# Matching a desired elastic constant C11 within a set of crystals that contain zirconium

Suppose we need a crystal with an elastic constant C11 of 293 GPa, within 10 GPa, from a set of 11 crystals that contain zirconium. Calculations with MACE-MPA-0 in MACE 0.3.16 are done for one candidate after another.

The following table gives the formation energy of the candidates, as found in earlier calculations.

```
candidate     structure  formation energy (eV/atom)
Zr4HfO10           R-3m                      -3.494
ZrHf4C4O            R3m                      -1.379
ZrHfTiSiO8          I-4                      -3.313
Zr5NbC3N3          P3m1                      -1.270
ZrZn4Sb2P2       P4/mmm                      -0.189
ZrSnH4             R-3m                      -0.151
ZrZn2       cubic Laves                      -0.302
Zr3Al2MoN2         P3m1                      -0.842
Zr2AuSe4         spinel                      -1.044
ZrAl2PbO6        P4/mmm                      -2.613
Zr2TiSe6          P-3m1                      -1.002
```

Earlier results for crystals that contain zirconium show that those with a higher formation energy mostly have a lower elastic constant C11. This guides the choice of the next candidate. Starting with ZrSnH4, we obtain 192 GPa. The result is too low. Following the rule of thumb, we pick Zr2AuSe4, which has a lower formation energy of -1.044 eV/atom, and obtain 85 GPa. Contrary to the rule of thumb, Zr2AuSe4 takes us further from the target. The formation energy alone does not decide the outcome. Since the result is too low, we move to ZrAl2PbO6, whose formation energy of -2.613 eV/atom is lower. Its result is 297 GPa. For ZrAl2PbO6 we obtain 297 GPa, which meets the target. The search needed three runs.